I went looking among 9 crystals of three elements for one with a density of 5.7 g/cm³ (tolerance 0.2 g/cm³), running UPET 0.3.1 with PET-OMat-S+D3(BJ) on one candidate after another. The table below gives the mean atomic mass of each candidate, known before the search.

```
candidate  structure  mean atomic mass (u)
K3BrCl2         Immm                  44.7
MgZn3O4           Cc                  35.6
Hg2SeS        P2_1/m                 128.1
W4TeSe7           Pm                 118.0
Al2InN3         Immm                  35.1
Zn3CdS4         P3m1                  54.6
Al6PN5         P-6m2                  21.9
AlCuSe2        I-42d                  62.1
PbTiO3           R3m                  60.6
```

Earlier results for crystals of three elements show that those with a higher mean atomic mass mostly have a higher density, so I used that to guide my choice.

For K3BrCl2, my first calculation, I got 2.3 g/cm³. That was too low. I tried W4TeSe7 next, with a mean atomic mass of 118.0 u, which is higher, and found 9.5 g/cm³. The result exceeded the target, and a candidate with a lower mean atomic mass was chosen, Zn3CdS4 at 54.6 u. This gave 4.4 g/cm³. Following a straight line through the last two results, the target lies at a mean atomic mass of about 70.8 u. The nearest crystal left is AlCuSe2 (62.1 u), and its result was 4.8 g/cm³. I've now made four runs in total and found no crystal that fits. Given the rule I followed in choosing candidates, the results point to a mean atomic mass somewhere from 62.1 u to 118.0 u, yet no remaining candidate sits in that interval. AlCuSe2 came nearest, with 4.8 g/cm³.